Target: a mean nearest-neighbour distance of 1.792 Å, within 0.020 Å. Candidates: 12 crystals that contain oxygen. Each is calculated with CHGNet 0.3.0+D3(BJ) in the chgnet package, one at a time. We already have the mean atomic mass for every candidate, as follows.

| candidate | structure | mean atomic mass (u) |
|---|---|---|
| HfO2 | P4_2/nmc | 70.2 |
| LiV4BiO12 | P-1 | 34.0 |
| Ba2LaRuO6 | R-3 | 61.1 |
| AlBiO3 | R3c | 56.8 |
| SnO2 | P6_3/mmc | 50.2 |
| LiCoO2 | R-3m | 24.5 |
| Si2GeO6 | C2 | 25.0 |
| HfSi2SnO8 | Pm | 40.1 |
| Si3GeSeN4O | P1 | 30.8 |
| CaAl2SnO6 | R32 | 30.9 |
| HfO2 | Pca2_1 | 70.2 |
| YClO | P4/nmm | 46.8 |

Among crystals that contain oxygen, earlier results link a higher mean atomic mass to a larger mean nearest-neighbour distance in most cases. We use this to choose.

First candidate: YClO. Result: 2.510 Å. The result exceeds the target. We move to Si2GeO6, with a lower mean atomic mass of 25.0 u, and get 1.641 Å. Linear estimate: a mean atomic mass of about 28.8 u. Nearest candidate left: Si3GeSeN4O, with 30.8 u. Result: 1.773 Å. This is the crystal sought. The search ends after three runs.